**Search over biaxial strain in the (001) plane for a target density in Nb2VRuO8 (Immm)**

This section determines the biaxial strain in the (001) plane that gives Nb2VRuO8 (Immm) a density of 5.74 g/cm³, within 0.01 g/cm³, from MACE-MPA-0 calculations in MACE. The available settings are limited to -2, -1, 0, +1 and +2 %.

A first run at 0 % gives a value of 5.59 g/cm³.

So far the result is too low. From physics, stretching a crystal usually lowers its density. This points to -2 %, and the run gives 5.73 g/cm³.

The result meets the target of 5.74 g/cm³ within the tolerance, so the search stops after two runs.